We have 14 crystals of space group P3m1 that contain nitrogen and want one whose c-axis Drude plasma energy is 3.354 eV, give or take 0.200 eV. The c-axis Drude plasma energy is calculated with PBEsol in Quantum ESPRESSO 7.5, one candidate at a time.

The table below collects the Fermi velocity of each candidate, taken from earlier calculations.

```
candidate  mean Fermi velocity (×10⁵ m/s)
TiMoN                                 5.0
TiWN                                  5.4
HfTiCN                                3.2
TaVN                                  4.8
TaRuCN                                3.1
Nb2CN                                 3.7
HfMoN                                 5.8
NbWCN                                 3.9
ZrHfCN                                5.1
TaWN                                  6.3
TaNbN                                 6.5
CrWCN                                 3.6
NbMoN                                 5.5
TaMoN                                 5.6
```

We lean on earlier results for crystals of space group P3m1 that contain nitrogen, in which a higher Fermi velocity mostly goes together with a higher c-axis Drude plasma energy.

Our first calculation, for TaMoN, gives 7.247 eV. To bring the value down to the target, we chose a crystal with a lower Fermi velocity, namely TaRuCN at 3.1 ×10⁵ m/s. The result is 3.316 eV. That matches the target of 3.354 eV, so this crystal is our answer and the search is done.